Calculations with r2SCAN, run in VASP 6.6.1, were set up to find the share of Zr replaced by Hf at which the band gap of ZrSe2 (Pca2_1) reached 0.962 eV, give or take 0.010 eV. Only a fixed set of settings was available for the simulations: 0, 25, 50, 75 and 100 %.

The search began at 50 %, which gave 0.996 eV.

The first value was too high. Without knowing which way to move, we ran a second calculation at 25 %, which gave 0.932 eV. No setting hit the mark. The neighbours 25 % and 50 % bracketed 0.962 eV, yet both missed by more than the tolerance allowed. Of the two, 25 % came closest, with 0.932 eV, and a straight line through both results crossed the target near 37 %.